For MgSnN2 (P3m1), we looked for the pressure at which the minimum direct gap was 0.90 eV, give or take 0.03 eV. We ran HSE06 in VASP 6.6.1 at one setting after another. Before these calculations, the crystal structures had been relaxed with PBEsol. We restricted ourselves to 0, 5, 10 and 20 GPa, because no calculations could be carried out at any other setting.

We started at 0 GPa and got 0.74 eV. We had started at one end of the range, and the result there was already too low. Because no setting lay further out on that side, the search could only continue in the other direction. The next run used 5 GPa and returned 0.90 eV. This met the target of 0.90 eV within the tolerance, so we stopped.